The task is to find the biaxial strain in the (001) plane at which Al2NiRu (P4/mmm) has an in-plane stress of −5.736 GPa, within 0.600 GPa, using LAK in VASP. Calculations are available only at the following settings: -1.6, -0.8, +0.8 and +1.6 %.

The search begins at −0.8 %, with a result of −2.867 GPa. Because more stretching needs more tensile stress and the value so far is too high, −1.6 % is the setting to try next. It gives −5.848 GPa. With this value inside the tolerance, the search is complete after two runs.